Among 11 crystals of three elements, we want one with a maximum zone-centre phonon frequency without LO shift of 351 cm⁻¹, give or take 10 cm⁻¹. The calculations use LDA in the unnamed code and treat one candidate per run. We start from the volume per atom of the candidates, taken from earlier calculations and collected in the table below.

```
candidate  structure  volume per atom (Å³)
Li8SnO6       P6_3cm                 9.346
ZrTiSi2         Cmmm                15.482
Al4PN3         P-43m                12.322
ZrHfS4         P-4m2                19.446
TaSiC2        P6_3mc                11.938
Sc3AlN4         Cmmm                10.227
LaRu4P12        Im-3                15.002
Nb3Co7Mo3        R3m                12.415
CoP6Te2        P-62m                18.773
LiGaO2      P6_3/mmc                10.436
Al2CuIr         Cmmm                15.439
```

Among crystals of three elements, a larger volume per atom has mostly gone with a lower maximum zone-centre phonon frequency without LO shift in earlier results, and the search uses this to choose the next candidate.

Our first calculation, for TaSiC2, gives a maximum zone-centre phonon frequency without LO shift of 725 cm⁻¹.

Since the value is too high, we pick CoP6Te2, whose volume per atom is larger at 18.773 Å³. The calculation gives 331 cm⁻¹.

The target lies above this result, so the search continues with ZrTiSi2, which has a smaller volume per atom of 15.482 Å³. It yields 357 cm⁻¹.

Since this matches 351 cm⁻¹ within the tolerance, the search ends with this crystal.